To find the pressure at which Ga6Se7 (P2_1/m) has a mean nearest-neighbour distance of 2.5467 Å (within 0.0020 Å), I did a series of PBEsol runs with GPAW. The set-up only allows runs at 0, 2, 4 and 8 GPa, so I can't check any intermediate values.

At 8 GPa, the starting point, the result was 2.5011 Å. So far the value had come out too low. As pressure usually brings the atoms closer together, the sensible next step was 2 GPa, and that run gave 2.5314 Å. Drawing a straight line through the last two results gives about −1.0 GPa for the target. The closest setting I could use was 0 GPa, and there the result was 2.5454 Å. That falls within the tolerance, so no further runs were needed.